Screening crystals that contain selenium by minimum direct gap

Here the question is which of 9 crystals that contain selenium reaches a minimum direct gap of 0.54 eV, within 0.03 eV. We answer it by calculating one candidate after another with optB88-vdW in Quantum ESPRESSO. All calculations start from structures that rev-vdW-DF2 had already relaxed.

Each candidate's mean atomic mass is known in advance, as the following table shows.

| candidate | structure | mean atomic mass (u) |
|---|---|---|
| Ge2SeS | Pmn2_1 | 64.07 |
| Hf2PtSe4S2 | P3m1 | 103.56 |
| GeBiSbSe4 | R3m | 102.75 |
| Pb2SeS | P4/nmm | 131.36 |
| MoTeSe | P-6m2 | 100.84 |
| WMoTe3Se | P-3m1 | 123.59 |
| ScGe2SbSe5 | P3m1 | 78.54 |
| GeSe | Pnma | 75.80 |
| Ge2SeS | Pmc2_1 | 64.07 |

The search draws on a trend among crystals that contain selenium: in earlier results, those with a higher mean atomic mass mostly show a smaller minimum direct gap. The search starts with ScGe2SbSe5, whose minimum direct gap comes out at 0.69 eV. Too high, so we pick a crystal with a higher mean atomic mass. The choice is MoTeSe, at 100.84 u, which gives 0.54 eV. This crystal fits the target of 0.54 eV, and the search concludes after two runs in total.